Screening crystals that contain phosphorus for a chosen density

The search covers 11 crystals that contain phosphorus, with a density of 10.1 g/cm³, within 0.3 g/cm³, as the aim. One candidate at a time is calculated with r2SCAN in the unnamed plane-wave code.

The mean atomic mass of each candidate is already known and is listed below.

| candidate | structure | mean atomic mass (u) |
|---|---|---|
| In5AsP2N2 | Cm | 74 |
| TaWMoP3 | P-6m2 | 92 |
| SiSnP2 | I-42d | 52 |
| GaIn3Sb2P2 | R3m | 90 |
| Y3Sc2InP6 | P3m1 | 55 |
| K3PSe2S2 | Fmm2 | 46 |
| WP | NiAs type | 107 |
| ZrPtP2 | P4/nmm | 87 |
| CsTi2PC | P4mm | 54 |
| AlGaPN | P3m1 | 35 |
| Ca3Ag3AsP2 | P-62c | 65 |

In crystals that contain phosphorus, as earlier results show, the density mostly rises with the mean atomic mass, being higher where the mean atomic mass is higher, and the choice follows this. The first candidate is AlGaPN, with a density of 3.8 g/cm³. This result is too low, so a crystal with a higher mean atomic mass is taken next: ZrPtP2, with a mean atomic mass of 87 u. It gives 8.9 g/cm³. A straight line through the last two results puts the target at a mean atomic mass of about 99 u. Of the crystals left, TaWMoP3 comes nearest, at 92 u, and gives 10.3 g/cm³. The result meets the target of 10.1 g/cm³ within the tolerance, so this is the crystal sought.